The question is which of 13 crystals of two elements has a density of 7.07 g/cm³, within 0.30 g/cm³. The density is calculated with PET-OMAD-S in UPET, one candidate at a time. The table below gives the known mean atomic mass of every candidate.

<table>
<tr><th>candidate</th><th>structure</th><th>mean atomic mass (u)</th></tr>
<tr><td>HfTi</td><td>R-3m</td><td>113.18</td></tr>
<tr><td>Ta3Si5</td><td>Pmmm</td><td>85.41</td></tr>
<tr><td>AlAg</td><td>P4/nmm</td><td>67.43</td></tr>
<tr><td>In6Se7</td><td>P2_1/m</td><td>95.52</td></tr>
<tr><td>TiS</td><td>NiAs type</td><td>39.96</td></tr>
<tr><td>PdGe</td><td>Pnma</td><td>89.53</td></tr>
<tr><td>CuRe</td><td>P4/mmm</td><td>124.88</td></tr>
<tr><td>SrPb3</td><td>Cu3Au type</td><td>177.30</td></tr>
<tr><td>Bi4S3</td><td>R-3m</td><td>133.16</td></tr>
<tr><td>RuSn2</td><td>I4/mcm</td><td>112.83</td></tr>
<tr><td>NbRh3</td><td>Cu3Au type</td><td>100.41</td></tr>
<tr><td>HfCd</td><td>P4/nmm</td><td>145.45</td></tr>
<tr><td>TiSi</td><td>I-4m2</td><td>37.98</td></tr>
</table>

Earlier results for crystals of two elements show a trend. Those with a higher mean atomic mass mostly have a higher density. This trend guides the choice of candidates.

First, HfCd is calculated. It gives 11.69 g/cm³. This is too high. So a crystal with a lower mean atomic mass is next: Ta3Si5, with 85.41 u. It gives 9.42 g/cm³. This lies above the target. Next is AlAg, whose mean atomic mass is lower, at 67.43 u. Its result is 6.91 g/cm³. This crystal meets the target. No further candidates were checked.